The task here is to find the pressure at which Si3N4 (P6_3/m) has a minimum optical phonon frequency of 128.79 cm⁻¹, allowing 1.00 cm⁻¹ either way. The calculations use non-SCC DFTB in DFTB+. For this question, I am limited to 0, 4, 8 and 16 GPa.

I begin at 0 GPa, which gives 132.54 cm⁻¹.

At the extreme setting I started from, the result was too high. With just one direction left open, 4 GPa is next, and it gives 126.47 cm⁻¹.

Neither 0 GPa nor 4 GPa gives a result within the tolerance, although the target of 128.79 cm⁻¹ lies between them and no setting is available in between. The closest is 4 GPa with 126.47 cm⁻¹. Interpolating linearly, I estimate that the target is reached at about 2.5 GPa.